### Finding the biaxial strain in the (001) plane that gives In2AsP (P-4m2) a chosen volume per atom

Using GPAW 26.7.0 with PBEsol, runs at several values of the biaxial strain in the (001) plane are made until the volume per atom of In2AsP (P-4m2) is within 0.020 Å³ of 26.798 Å³. Runs are available only at the following settings: -0.5, 0, +0.5 and +1 %.

The first calculation is done at 0 % and comes out at 26.619 Å³.
At this point the value is too low. We know that stretching a crystal usually gives it more volume. Following that, the next choice is +0.5 %, and the result is 26.735 Å³.
The last two runs, joined by a straight line, give an estimate of about +0.77 %. The next run therefore goes to +1 %, the nearest available setting, giving 26.852 Å³.
No setting meets the tolerance. The target of 26.798 Å³ lies between the results for +0.5 % and +1 %, but neither is close enough. The closest is +1 %, with 26.852 Å³. A straight line between the two results reaches 26.798 Å³ at about +0.77 %.